This memo reports a search among 12 crystals of space group Pm that contain nitrogen for one with a shear modulus of 69.09 GPa, to within 3.00 GPa. Candidates are calculated one after another with SevenNet-0 using SevenNet.

Earlier calculations give the volume per atom for every candidate, as listed below.

```
candidate     volume per atom (Å³)
Na2PNO6                     14.630
YAl4Ga4InN10                10.008
Al5B3N8                      8.811
Ti3Nb2Cr3N8                  9.801
Al3GaIn4N8                  13.363
Hf2GeN4                     14.921
AlGa3In4N8                  13.679
Si4GeSnN8                   11.888
Si2Ge3SnN8                  12.644
La2C2BrN4Cl                 16.768
GeSn2N4                     15.723
Cs2PNO6                     23.436
```

Guided by earlier results for crystals of space group Pm that contain nitrogen, where a larger volume per atom mostly came with a lower shear modulus, the search picks candidates accordingly.

1. First up is Al5B3N8, at 105.62 GPa.
2. That is too high, so a crystal with a larger volume per atom is next: Al3GaIn4N8, with a volume per atom of 13.363 Å³. It gives 70.96 GPa.

The crystal meets the requirement, so no further candidates are checked. Total: two runs.